### Finding the biaxial strain in the (0001) plane that gives CaGaSiH (P3m1) a desired Young's modulus

The question here is at which biaxial strain in the (0001) plane the Young's modulus of CaGaSiH (P3m1) reaches 104.81 GPa, within 1.00 GPa. Calculations with PBEsol in Quantum ESPRESSO are used to answer it. Calculations are available only at the following settings: -3, -1.5, 0, +1.5 and +3 %.

Starting at 0 %, the result is 108.22 GPa. The value is above the target, but a single run does not show the direction, so we try -3 % next and obtain 119.80 GPa.

A straight line through the last two runs reaches the target at about +0.9 %. The nearest available setting is +1.5 %, which gives 101.06 GPa. The search ends without a match. The target of 104.81 GPa lies between the results for 0 % and +1.5 %, two neighbouring settings, yet neither is close enough. Of the two, 0 % comes nearest, with 108.22 GPa. Interpolating linearly between them places the target at roughly +0.7 %.

The table below lists every run described above, in the order in which it was carried out.

| strain (%) | Young's modulus (GPa) |
|---|---|
| 0 | 108.22 |
| -3 | 119.80 |
| 1.5 | 101.06 |